### Finding the strain along [100] under uniaxial stress that gives Ta2O5 (C2/c) a chosen band gap

G0W0@r2SCAN calculations in VASP are used to find the strain along [100] under uniaxial stress at which the band gap of Ta2O5 (C2/c) equals 4.63 eV to within 0.01 eV. The atomic positions and cell shapes had already been relaxed with HSE06, not with the method used for these calculations. Runs are available at 0, +0.75, +1.5 and +2.25 % and at no other settings.

We begin at 0 % and obtain 4.70 eV. With the first run at a limit of the range and its value too high, the remaining choices all lie on one side. The run at +1.5 % yields 4.56 eV.

A straight line through the last two runs reaches the target at about +0.75 %. The nearest available setting is +0.75 %, which gives 4.63 eV. This is within the tolerance, so the search is complete.

The following table gathers the runs described above, kept in the order in which they were done.

| strain (%) | band gap (eV) |
|---|---|
| 0 | 4.70 |
| 1.5 | 4.56 |
| 0.75 | 4.63 |